The aim is to find, among 10 crystals that contain barium, a crystal whose density of states near the Fermi level is 0.498 states/eV per atom within 0.020 states/eV per atom. Each candidate is calculated in turn with PBEsol in VASP 6.6.1. Earlier calculations supply the volume per atom for all candidates, which are listed here.

| candidate | volume per atom (Å³) |
|---|---|
| BaSrZr2Se6 (P-6m2) | 26.843 |
| Ba4BiSb (I4mm) | 42.635 |
| BaLi2Ga2 (I4/mmm) | 23.218 |
| Ba2TaFeO6 (P4/mmm) | 13.120 |
| Ba2NiWS6 (Fm-3m) | 20.616 |
| BaNa6P (R-3m) | 39.418 |
| Ba2LaIrO6 (R-3) | 15.426 |
| BaLa2Zr (P-6m2) | 33.280 |
| BaN2 (C2/c) | 17.732 |
| BaMn3O4 (Cmmm) | 14.549 |

For crystals that contain barium, earlier results show that the density of states near the Fermi level is mostly higher when the volume per atom is larger, so the next candidate is chosen with that in mind.

Ba2LaIrO6 comes first. Its density of states near the Fermi level is 0.383 states/eV per atom. Too low, so the search moves to a larger volume per atom. Ba2NiWS6, at 20.616 Å³, gives 0.396 states/eV per atom. The value falls short, so the next candidate has a larger volume per atom: BaLi2Ga2 (23.218 Å³), giving 0.392 states/eV per atom. Against expectation, the value for BaLi2Ga2 moves off target. Other factors besides volume per atom play a part, and the search goes on. Since the value is too low, BaSrZr2Se6 follows, with its larger volume per atom of 26.843 Å³. The result is 0.238 states/eV per atom. Contrary to the rule of thumb, BaSrZr2Se6 lands further from the target. Volume per atom alone does not decide the outcome, and the search continues. Since the value is too low, BaNa6P follows, with its larger volume per atom of 39.418 Å³. The result is 0.511 states/eV per atom. Its result matches the target of 0.498 states/eV per atom within the tolerance, and the search stops after five runs.